### Data for crystals that contain carbon: locating a given minimum direct gap

The aim is to find which of 11 crystals that contain carbon has a minimum direct gap of 5.843 eV, to within 0.200 eV. The minimum direct gap is calculated with HSE06@PBE in GPAW, one candidate at a time. Before these calculations, the crystal structures were relaxed with PBEsol.

For every candidate, the mean atomic mass is known in advance:

| candidate | structure | mean atomic mass (u) |
|---|---|---|
| Si2CN4 | Aea2 | 17.74 |
| Pb2CO6 | C2 | 58.04 |
| HfSiC2 | R3m | 57.65 |
| SiCO4 | C222_1 | 17.35 |
| Si3SnC4 | P-43m | 31.38 |
| K2CaC2O6 | R-3m | 21.66 |
| KTeCN | Pbcm | 48.18 |
| SnC5N8 | I-4 | 20.77 |
| ZrSi5C6 | P3m1 | 25.31 |
| Rb4PdPtC4 | C2/m | 69.14 |
| Na4PdPtC4 | P-3m1 | 44.15 |

Earlier results for crystals that contain carbon show that those with a higher mean atomic mass mostly have a smaller minimum direct gap. This trend, which holds for crystals that contain carbon, guides the choice of candidates.

The first calculation, for SiCO4, yields 8.576 eV. The result is above the target, which points to a crystal with a higher mean atomic mass. Si3SnC4, whose mean atomic mass is 31.38 u, gives 2.536 eV. On a straight line through the two latest results, the target corresponds to a mean atomic mass of about 23.70 u. Among the remaining candidates ZrSi5C6 is nearest, with 25.31 u. Its value is 1.787 eV. With ZrSi5C6 the result moves the wrong way, so the mean atomic mass is only a rough guide. The search continues from here. Since the result falls short of the target, Si2CN4 is chosen next for its lower mean atomic mass of 17.74 u. Its value is 5.802 eV. Being within the tolerance, this crystal satisfies the search, and no further candidates are examined.